To find which of 14 crystals that contain antimony has a volume per atom of 30.015 Å³ within 0.600 Å³, I calculated the candidates one by one using CP2K 2026.2 at the LDA level.

The following table gives the known mean atomic mass for every candidate.

```
candidate         mean atomic mass (u)
Sn2Sb4Te5S3 (Pm)                104.19
Al3InSb2As2 (Pm)                 73.64
ScBi2SbSe6 (R3m)                105.85
Sb8Te9 (R-3m)                   124.85
Al3SbAsN (P3m1)                  48.61
Ga3Sb2N5 (R3m)                   52.27
LaSbTe4 (P-6m2)                 128.51
GaSb (wurtzite)                  95.74
KZnSb (P6_3mc)                   75.41
Cd3Sb2 (Pn-3m)                  116.15
Al3GaSbAs3 (R3m)                 62.15
AlGa3SbP3 (Pmm2)                 56.35
BSbP2 (P-3m1)                    48.63
Al2InSb3 (I-4m2)                 89.01
```

Earlier results show a tendency among crystals that contain antimony: a higher mean atomic mass mostly goes with a larger volume per atom. This served as a guide for the choice.

I began with GaSb, which gave 27.755 Å³. With the result too low, a higher mean atomic mass was called for, and ScBi2SbSe6 (105.85 u) came next, giving 25.785 Å³. ScBi2SbSe6 did not follow the expected trend, and its result lies further from the target. Factors other than the mean atomic mass evidently play a part. To bring the value up, I chose Sb8Te9, whose mean atomic mass is higher at 124.85 u. Its result was 31.201 Å³. From the last two results, a linear estimate pointed to a mean atomic mass of about 120.69 u. Among the remaining candidates, Cd3Sb2 was closest, with 116.15 u, and its result was 29.613 Å³. This crystal is the one that was sought, and the search ended after four runs.